Among 10 crystals of space group C2, we look for one that reaches a maximum zone-centre phonon frequency without LO shift of 438 cm⁻¹, within 10 cm⁻¹, calculating each candidate with MACE-MPA-0 in MACE.

The following table collects the volume per atom of the candidates, as earlier calculations give it.

```
candidate,volume per atom (Å³)
Zn2HgO3,14.21
Al2B3Sb5,22.41
Nb2S5,27.01
AuPd5C2,13.84
Mg2Ge2Sb3P,29.03
Li4TaSbO6,10.94
GaInTeSe,31.20
Ta3Si4Ge2,14.96
ZrCoSi2Ge2,15.62
AgAuSb3,25.58
```

Earlier results for crystals of space group C2 guide the search. In these crystals, the maximum zone-centre phonon frequency without LO shift is mostly lower when the volume per atom is larger.

Starting with GaInTeSe, we find a maximum zone-centre phonon frequency without LO shift of 221 cm⁻¹. A smaller volume per atom should raise the value, so we try Al2B3Sb5 (22.41 Å³) and find 432 cm⁻¹. The crystal thus fulfils the condition, and the search ends after two runs.